# Finding the biaxial strain in the (001) plane at which SnO2 (rutile) reaches a target effective hole mass

The aim of this numerical experiment is to find the biaxial strain in the (001) plane at which the effective hole mass of SnO2 (rutile) reaches 1.451 mₑ, within 0.005 mₑ, using PBEsol calculations in FLEUR. The setup permits computations at -1.5, -1, -0.5 and 0 %, and no further settings are included in the series.

The search opens with a run at 0 %, which gives 1.464 mₑ. The extreme setting used in the first run produced a value that was too high, which leaves only one side of the range open. The run with −1 % follows and gives 1.402 mₑ. With the target between the outcomes at −1 % and 0 %, the search moves to −0.5 %, a setting between the two, where the result is 1.452 mₑ. This lies within the tolerance around the target of 1.451 mₑ, so the search ends here after three runs.